Matching a required volume per atom of WMoN2 (Pmm2) through the biaxial strain in the (010) plane

Using PBE in GPAW, we searched for the biaxial strain in the (010) plane at which the volume per atom of WMoN2 (Pmm2) came to 10.540 Å³, within 0.040 Å³. Because runs were possible at 0, +1.5, +3 and +4.5 % only, the search was restricted to this set of settings.

At +3 %, the first calculation gave 10.667 Å³. At this point the value was too high. From physics, stretching a crystal usually gives it more volume. Following this, 0 % was run next and gave 10.247 Å³. A straight line through the last two runs reached the target at about +2.1 %. The nearest available setting was +1.5 %, which gave 10.455 Å³. The search stopped with no setting inside the tolerance. Between the neighbouring settings +1.5 % and +3 % the result passed 10.540 Å³, but neither point was near enough. The closest was +1.5 %, which gave 10.455 Å³. Drawing a straight line between the two results gave roughly +2.1 % for the target.

For reference, the runs from this section were collected in the following table in the order they were made.

```json
[
  {"strain (%)": 3, "volume per atom (Å³)": 10.667},
  {"strain (%)": 0, "volume per atom (Å³)": 10.247},
  {"strain (%)": 1.5, "volume per atom (Å³)": 10.455}
]
```